Finding a prescribed mean nearest-neighbour distance within crystals that contain tellurium

Using PBEsol in the unnamed code, we calculate the mean nearest-neighbour distance of one candidate after another from 12 crystals that contain tellurium until one comes within 0.01 Å of 2.85 Å. As a guide, the table below shows the mean atomic mass of each candidate, known beforehand.

```
candidate,mean atomic mass (u)
Ca2Mg4TeS5 (C2/m),39
ZnBeTe2 (I-42d),82
Mg2Cd2Te3S (Cm),86
In3Ag3Te5Se (Cm),115
CrTe (NiAs type),90
Ga2Cu2Te3S (C2),85
Ga2CuAgTe2Se2 (C2),91
Zn5CdTe5S (P3m1),92
LuTe (WC type),151
MgZn3Te2Se2 (C2),79
GaAgTe2 (I4/mcm),108
MgZnHgTe3 (Cm),112
```

Among crystals that contain tellurium, a higher mean atomic mass has mostly gone together with a larger mean nearest-neighbour distance in earlier results, and this is used to choose among the candidates.

We start with LuTe. Its mean nearest-neighbour distance is 3.01 Å. Since the value exceeds the target, the next candidate should have a lower mean atomic mass. This is In3Ag3Te5Se, at 115 u, which yields 2.85 Å. Since this agrees with 2.85 Å, the crystal sought has been found, after two runs.